### Locating a crystal with a set minimum direct gap among crystals that contain aluminium

Which of 9 crystals that contain aluminium has a minimum direct gap of 1.08 eV, within 0.07 eV? Candidates are run in turn with revTPSS in VASP 6.6.1. All structures were first relaxed with rev-vdW-DF2 and then used as input.

For guidance, the mean atomic mass of each candidate is known and tabulated here.

\begin{tabular}{lr}
\hline
candidate & mean atomic mass (u) \\
\hline
AlB3N4 (Pmm2) & 14.4 \\
AlB5N6 (Amm2) & 13.8 \\
AlBN2 (P-6m2) & 16.5 \\
AlB3As4 (Pmm2) & 44.9 \\
AlB2N3 (Cmcm) & 15.1 \\
AlBN2 (Pmma) & 16.5 \\
AlB3P4 (Pmm2) & 22.9 \\
Al2PCl (P3m1) & 30.1 \\
AlB2P3 (Cmcm) & 23.6 \\
\hline
\end{tabular}

Among crystals that contain aluminium, a higher mean atomic mass has mostly gone with a smaller minimum direct gap in earlier results, and the search uses this to choose the next candidate. AlBN2 (P-6m2) is calculated first and gives 1.98 eV. The result is too high. AlB2P3, with a higher mean atomic mass (23.6 u), follows and gives 0.88 eV. A straight line through the two latest points meets the target near a mean atomic mass of 22.3 u, so AlB3P4 (22.9 u) is chosen. Result: 1.01 eV. The search ends here with this crystal. Total: three runs.